A target density among crystals of space group P6/mmm

This record follows a search through 10 crystals of space group P6/mmm for a density of 6.70 g/cm³, within 0.20 g/cm³. Each candidate is calculated in turn with PBE, using VASP. For all candidates the mean atomic mass is already known. It is listed here.

| candidate | mean atomic mass (u) |
|---|---|
| Si3B4 | 18.2 |
| W4S | 153.5 |
| Be2SbCl | 43.8 |
| Na4TmSb | 63.8 |
| NbTe | 110.3 |
| Sr2Br | 85.0 |
| Rb2Nb | 87.9 |
| Al3C2 | 21.0 |
| SbP2 | 61.2 |
| ScSb2P3 | 63.6 |

We rely on a trend seen in earlier results for crystals of space group P6/mmm. Those with a higher mean atomic mass mostly have a higher density.

The search begins with Si3B4, and the result is 2.84 g/cm³.

Since the value falls short of the target, Sr2Br was taken next because of its higher mean atomic mass of 85.0 u. The result is 2.88 g/cm³.

Too low. Moving to a higher mean atomic mass, the search takes W4S, at 153.5 u, which returns 10.45 g/cm³.

From a linear estimate based on the last two results, the target should lie at a mean atomic mass of roughly 119.6 u. We take NbTe, whose mean atomic mass of 110.3 u is nearest, and get 7.71 g/cm³.

A straight line through the two latest results meets the target at a mean atomic mass of about 94.4 u, so the next candidate is Rb2Nb, at 87.9 u. It yields 3.68 g/cm³.

The search ends here without a match. Judging by the results so far and the rule that guided the search, the crystal we are looking for should have a mean atomic mass between 87.9 u and 110.3 u, but none of the candidates not yet computed falls in that range. The closest result came from NbTe, at 7.71 g/cm³.